The question is at which strain along [0001] under uniaxial stress the lattice thermal conductivity at 300 K of Al4C3 (R-3m) reaches 25.5 W/(m K), within 0.1 W/(m K). Calculations with PBEsol in Quantum ESPRESSO answer it. Runs are available only at 0, +0.75, +1.5 and +2.25 %.

The first setting is 0 %. It gives 26.2 W/(m K). Too high a result at the end of the range leaves only one direction open. The first run gave such a result. The next run therefore uses +0.75 %. It yields 25.5 W/(m K). That is within the tolerance, so no further run is needed.